This section searches for the strain along [001] under uniaxial stress that brings the band gap of ZrSiC2 (Cm) to 0.22 eV, within 0.01 eV. All runs use PBE in VASP 6.6.1. Our runs are limited to the settings -3, -2, -1 and 0 %.

The search starts at 0 %, where the result is 0.34 eV. I start at one end of the range, and the result is too high. This leaves settings on one side only. With −1 %, the value becomes 0.28 eV. Drawing a straight line through the last two results, we place the target at about −2.0 %. At −2 %, the nearest setting we can use, the result is 0.21 eV. The result falls within the tolerance, so no further run is needed.